The aim is to find, among 13 crystals that contain antimony, one with a volume per atom of 11.344 Å³ within 0.900 Å³. Candidates are calculated one at a time with PBEsol in SIESTA 5.4.2. The mean atomic mass is already known for each candidate and is listed below.

```
candidate    structure  mean atomic mass (u)
SiGe5Sb8            Pm                 97.52
Na3SbAs2I2        Fmm2                 74.30
Li2CuSb        Heusler                 49.80
Al4BiSb3            Cm                 85.27
NiSnSb2            R3m                105.23
CoSbO4           I-4m2                 40.78
CaZn2SbP          Pmmm                 64.71
Sr5SbP2O12        P2/m                 40.69
BaSb2             Cmmm                126.95
Rb2TlSbCl6       Fm-3m                 70.98
Al2Ga2Sb3As         Pm                 79.20
CdFeSb2S2           Pm                 79.32
InNiCuSb          P2_1                 89.70
```

Within crystals that contain antimony, earlier data show that crystals with a higher mean atomic mass mostly also have a larger volume per atom. This is used to direct the search.

The calculation for InNiCuSb, the first candidate, gives a volume per atom of 16.986 Å³.

The result exceeds the target, so the search turns to a lower mean atomic mass. With Rb2TlSbCl6, whose mean atomic mass is 70.98 u, the value is 34.792 Å³.

Contrary to expectation, the result for Rb2TlSbCl6 moved away from the target. This shows that the mean atomic mass alone is not decisive. The search proceeds. Since the result is too high, CoSbO4 is chosen next for its lower mean atomic mass of 40.78 u. The result is 11.945 Å³.

This lies within the tolerance of the target, and the crystal is the one looked for. The search ends after three runs.